### Locating the biaxial strain in the (10-10) plane that gives K3CO3F (R-3c) a chosen minimum direct gap

The aim is to find the biaxial strain in the (10-10) plane at which the minimum direct gap of K3CO3F (R-3c) reaches 3.824 eV, to within 0.010 eV. Calculations with PBE in Quantum ESPRESSO are used for this. The choice of setting is confined to -2, -1, 0, +1 and +2 %.

The search starts at 0 %, which gives 3.896 eV.
This is too high, and one run does not show which way to move, so a second run is made at +1 %. It gives 3.826 eV.
This is within the tolerance, so the search ends.